The task was to find, among 11 crystals that contain platinum, one whose entropy at 298 K was 31.95 J/(K·mol of atoms) within 0.60 J/(K·mol of atoms). Candidates were calculated one at a time with PBEsol in Quantum ESPRESSO. Below is the mean atomic mass of each candidate, which was known before the search.

```
candidate	mean atomic mass (u)
PtSn2 (fluorite)	144.2
Li2PtSb (F-43m)	82.7
AgPt (P4/mmm)	151.5
Ga2Pt (antifluorite)	111.5
AuPt (P4/mmm)	196.0
Cu2Pt (Immm)	107.4
PtSi2 (fluorite)	83.8
Be5Pt (F-43m)	40.0
PtGe2 (fluorite)	113.4
PtMo (Pmma)	145.5
MgPtSb (half-Heusler)	113.7
```

For crystals that contain platinum, a higher mean atomic mass had mostly come with a higher entropy at 298 K in earlier results, so the search followed that trend.

We started with Ga2Pt, which gave 39.58 J/(K·mol of atoms). The value exceeded the target, so we moved to a lower mean atomic mass and took Li2PtSb (82.7 u), which gave 31.61 J/(K·mol of atoms). This was the crystal being looked for, and the search ended there.